# Screening crystals of four elements for a target effective hole mass

Which of 8 crystals of four elements has an effective hole mass of 0.398 mₑ, within 0.020 mₑ? Candidates are calculated one at a time with r2SCAN in VASP 6.6.1. Structure relaxation was done separately, with LDA.

The following minimum direct gaps come from earlier calculations on the candidates.

| candidate | structure | minimum direct gap (eV) |
|---|---|---|
| Ti2SnPbO6 | P4/mmm | 1.45 |
| YScAlN3 | Imm2 | 1.48 |
| Na2TeH2O | Pm | 2.02 |
| AlIn3B2N6 | P31m | 1.27 |
| SnPbBi2O6 | R3 | 2.65 |
| ZrSnPb2O6 | R3m | 3.50 |
| AlGa5AsP5 | Cm | 1.26 |
| YGaBiN3 | P3m1 | 0.77 |

Among crystals of four elements, earlier results show that a larger minimum direct gap mostly goes with a larger effective hole mass. This guides the choice of candidates.

YGaBiN3 comes first and gives 0.333 mₑ.

The result lies below the target, so the search moves to a larger minimum direct gap. AlGa5AsP5, at 1.26 eV, gives 0.254 mₑ.

AlGa5AsP5 runs against the heuristic: its result lies further from the target. Other factors than minimum direct gap matter, so the search continues. Next, with a larger minimum direct gap: YScAlN3 (1.48 eV), giving 0.434 mₑ.

Linear estimate: minimum direct gap of about 1.44 eV. Nearest remaining candidate: Ti2SnPbO6 (1.45 eV), giving 0.411 mₑ.

This crystal is the match, found after four runs.